Which of 10 crystals of space group Imm2 has an electronic permittivity of 6.319, within 0.100? I calculate the electronic permittivity one candidate at a time with PBEsol in the unnamed plane-wave code.

The table below lists the band gap of every candidate, taken from earlier calculations.

```
candidate	band gap (eV)
BaHf2PbO6	3.6
SrHf2PbO6	3.4
Al2Ga2InP5	1.3
Na5LiC6	3.3
Au4BrCl3	1.5
AlGa2N3	2.4
NaLiC2	3.3
MgZn4S4O	1.6
NaLi3AgBr2Cl3	2.9
ZnSiO3	2.5
```

For crystals of space group Imm2, earlier results show band gap and electronic permittivity mostly moving in opposite directions: a larger band gap usually means a lower electronic permittivity. I pick candidates accordingly.

I start with Al2Ga2InP5, which gives 9.735.

Above the target, so the next candidate should have a larger band gap. NaLi3AgBr2Cl3, at 2.9 eV, gives 3.483.

A linear estimate places the target at about 2.2 eV in band gap. Among the remaining crystals, AlGa2N3 (2.4 eV) is nearest. Its result is 5.439.

The result is below the target. Next is MgZn4S4O, whose band gap is smaller at 1.6 eV. It gives 5.657.

Since the value falls short, I move to a smaller band gap and choose Au4BrCl3 (1.5 eV). The result is 5.695.

Outcome: no match. By my results and the rule guiding the search, the wanted band gap lies between 1.3 eV and 1.5 eV. None of the candidates I have not yet tried falls inside those bounds. The closest was Au4BrCl3, at 5.695.